# Identification of a crystal with a prescribed band gap among crystals that contain mercury

A band gap of 1.019 eV, within 0.040 eV, is sought among 8 crystals that contain mercury. For this purpose, the candidates are calculated individually with VASP at the r2SCAN level. Values of mean nearest-neighbour distance from earlier calculations are given below for all candidates.

| candidate | structure | mean nearest-neighbour distance (Å) |
|---|---|---|
| TiHg4GeSe8 | C2 | 2.478 |
| CdHgTeSe | P3m1 | 2.722 |
| K2HgO2 | I4/mmm | 2.250 |
| ZnHg5Te3Se3 | Cm | 2.671 |
| Zn2Hg2Se3S | Pm | 2.456 |
| Hg3Te2Se | P3m1 | 2.766 |
| Hg2GeSnBi3P | P1 | 2.597 |
| Zn5HgSe6 | Pm | 2.466 |

In earlier results for crystals that contain mercury, the mean nearest-neighbour distance and the band gap mostly change in opposite directions. This relation, limited to crystals that contain mercury, served as a guide in the search. The calculation for CdHgTeSe, chosen as the first candidate, gives 0.000 eV. As the value falls short of the target, a candidate with a smaller mean nearest-neighbour distance is chosen, namely Zn5HgSe6 (2.466 Å), which yields 1.125 eV. Assuming a linear relation between the last two points, the target corresponds to a mean nearest-neighbour distance of roughly 2.490 Å. Among the candidates left, TiHg4GeSe8 is closest at 2.478 Å, and it yields 1.009 eV. As this value lies within the tolerance of the target, the search among the crystals was concluded with this candidate.